We want to find the biaxial strain in its plane that brings the minimum direct gap of Hf2TiS6 (single layer) to 0.58 eV, with a tolerance of 0.01 eV, using PBEsol calculations in GPAW 26.7.0. In this exercise the calculations can be carried out only at the settings -1.5, -0.75, 0, +0.75 and +1.5 %, so the answer must be chosen from among these values.

A first calculation at 0 % yields 0.52 eV. Because the value is too low and one point fixes no direction, we take a second point at +1.5 %, where we find 0.63 eV.

A linear estimate from the last two points puts the target at roughly +0.82 %, so the next run is at +0.75 %, the nearest setting we can use. It yields 0.58 eV. The result lies within the tolerance, and the search for 0.58 eV is complete after three runs.

All of the runs described above appear in the following table, kept in their original order.

| strain (%) | minimum direct gap (eV) |
|---|---|
| 0 | 0.52 |
| 1.5 | 0.63 |
| 0.75 | 0.58 |